Our question is simple to state: what biaxial strain in the (110) plane brings the electronic permittivity of SrTiO3 (cubic perovskite) to 6.367, to within 0.005? Calculations with PBE in VASP will tell us. Runs are available at -1, 0, +1 and +2 % and at no other settings.

Starting at 0 %, the calculation returns 6.336. The value is below the target, but a single run does not show the direction. A second run at +2 % gives 6.413. From a linear estimate through the last two runs we get about +0.8 %, so we run at the nearest available setting, +1 %. It gives 6.370. That result is close enough to 6.367, and we can stop.